Search over 12 crystals that contain oxygen for a band gap of 2.492 eV, to within 0.200 eV. Calculations: HSE06 in VASP 6.6.1, one crystal at a time. All crystal structures had first been relaxed with PBEsol. Known mean atomic mass for all candidates:

```
candidate      structure  mean atomic mass (u)
BaRuO3          P6_3/mmc                    57
Ba2TaFeO6          Fm-3m                    61
NaLiLa2Ti4O12         P1                    35
FeRuBi2O6           C2/m                    67
ZrTiO4            Pmn2_1                    34
KCuH2O2               C2                    23
Ba2SrCaTi4O12     I4/mmm                    39
LaH3C3O6             R3m                    21
BaTi2SnO6          Fm-3m                    45
TaSbO5              Amm2                    55
HfTi3O8            P-42m                    38
NaCo2AgO4           C2/m                    39
```

Within crystals that contain oxygen, earlier results suggest that a higher mean atomic mass mostly means a smaller band gap. Candidates picked with that in mind.

Started with FeRuBi2O6. Its band gap comes out at 0.000 eV.

Result below target. Next candidate BaTi2SnO6, whose mean atomic mass of 45 u is lower. It gives 2.484 eV.

This is the crystal sought (target 2.492 eV). Search stopped after two runs.